### Tuning the volume per atom of Ti3NbO8 (C2/m) by strain along [100] under uniaxial stress

I want the strain along [100] under uniaxial stress at which the volume per atom of Ti3NbO8 (C2/m) reaches 10.96 Å³, within 0.01 Å³. I calculate it with PBE in Quantum ESPRESSO 7.5. My choice is limited to -2.4, -1.2, 0, +1.2 and +2.4 %.

I start at 0 %. It gives 11.04 Å³. So far the result is too high. I know that stretching a crystal usually gives it more volume. That points to -2.4 %, and there I got 10.96 Å³. This result is within the tolerance, so no further runs are needed.